## A search of crystals that contain sulfur for a target formation energy

Our question is which of 15 crystals that contain sulfur has a formation energy equal to -1.9805 eV/atom, within a tolerance of 0.1000 eV/atom. We answer it by calculating one candidate at a time, with r2SCAN in the unnamed code. The table below gives the mean atomic mass of each candidate, which is known in advance.

| candidate | mean atomic mass (u) |
|---|---|
| Zn2SeS (Cm) | 60.4 |
| GeSb2S4 (I-4m2) | 63.5 |
| MgSO4 (Cmcm) | 20.1 |
| LiNbS3 (R3c) | 39.2 |
| Ca2Zr2S3O3 (Fmm2) | 40.7 |
| Zn3HgS4 (P3m1) | 65.6 |
| Ge6Te3SeS2 (Pmmm) | 80.1 |
| Zn6Se5S (P31m) | 68.3 |
| Ba2ZrTiS6 (Fm-3m) | 60.6 |
| Sn6Te3SeS2 (Pmmm) | 103.2 |
| BaTiS3 (P4mm) | 56.3 |
| BaSO4 (Cmcm) | 38.9 |
| Ca2Ti2S3O3 (Fmm2) | 32.0 |
| CdSO4 (Cmcm) | 34.7 |
| TiS2 (rutile) | 37.3 |

To choose among the candidates, we can draw on earlier results for crystals that contain sulfur. In these, crystals with a higher mean atomic mass mostly have a higher formation energy.

To begin with, we calculate Ca2Zr2S3O3 and find a formation energy of -2.7596 eV/atom. We are below the target, so we look for a higher mean atomic mass. The choice falls on Zn2SeS, with 60.4 u, which gives -0.9136 eV/atom. The last two results define a straight line, which reaches the target at a mean atomic mass of approximately 49.0 u. The remaining candidate nearest to this is BaTiS3, with 56.3 u, and it gives -1.9247 eV/atom. This crystal therefore meets the target of -1.9805 eV/atom, and the search is complete. It took three runs.